## Volume per atom of SrCu2O2 (I4_1/amd) as a function of biaxial strain in the (001) plane

Which biaxial strain in the (001) plane gives SrCu2O2 (I4_1/amd) a volume per atom of 14.864 Å³, within 0.030 Å³? Runs with MACE-MPA-0 in MACE 0.3.16 settle it. The search is limited to -1.6, -0.8, 0, +0.8 and +1.6 %, as runs at other settings are not possible.

At 0 % the result is 15.076 Å³. The value so far is too high. Since stretching a crystal usually gives it more volume, the next setting is −1.6 %. It gives 14.767 Å³.

A straight line through the two latest runs points to about −1.10 %. The run at −0.8 %, closest to it, gives 14.921 Å³. No available setting reaches 14.864 Å³ within the tolerance. The results for −1.6 % and −0.8 %, which are neighbours, enclose it. Of these, −0.8 % is closer, giving 14.921 Å³. Drawing a straight line between them, the target is met near −1.10 %.

The table below lists all runs in the order they were made.

```
strain (%)  volume per atom (Å³)
0                         15.076
−1.6                      14.767
−0.8                      14.921
```